The question was what share of In replaced by Al brings the lattice parameter b of GaIn3AsP3 (Cm) to 6.916 Å, give or take 0.020 Å. I searched for the answer with PBEsol in the unnamed plane-wave code. Runs are possible only at 0, 33.3, 50, 83.3 and 100 %.

I began with 83.3 %, which gave 6.802 Å. This was too low. To see which way the value moves, I ran 50 % as well and got 6.922 Å. Close enough to the target, so I stopped here.